Setting the maximum zone-centre phonon frequency without LO shift of Ge (diamond) by adjusting the biaxial strain in the (111) plane

The question is at which biaxial strain in the (111) plane the maximum zone-centre phonon frequency without LO shift of Ge (diamond) reaches 281.88 cm⁻¹, within 0.40 cm⁻¹. I answered it with calculations using PET-OMAD-S in UPET 0.3.1. Keep in mind that calculations could only be done for -0.75, 0, +0.75 and +1.5 %.

A first run at 0 % yields 283.92 cm⁻¹. Since the value is too high and a single point gives no direction, I tried +0.75 % next, which gives 282.07 cm⁻¹. That matches 281.88 cm⁻¹ within tolerance, so the search is done.